**Tuning the volume per atom of Na2MoO4 (spinel) by strain along [001] under uniaxial stress**

Using the unnamed code and PBEsol, a series of runs was performed on Na2MoO4 (spinel) to locate the strain along [001] under uniaxial stress at which its volume per atom equals 13.33 Å³ within 0.01 Å³. Calculations are available only at -1, -0.5, 0, +0.5 and +1 %.

At +0.5 %, the initial calculation yields 13.43 Å³.

So far the value is too high. It is known that stretching a crystal usually gives it more volume. The search therefore continues with -0.5 %, and the result is 13.36 Å³.

From a linear estimate based on the last two runs, about -0.93 % is expected to give the target. The calculation is therefore run at -1 % and returns 13.33 Å³.

The tolerance is satisfied with this run, which concludes the search after three runs.

The table below lists each run described above, in the sequence in which it was performed.

| strain (%) | volume per atom (Å³) |
|---|---|
| 0.5 | 13.43 |
| -0.5 | 13.36 |
| -1 | 13.33 |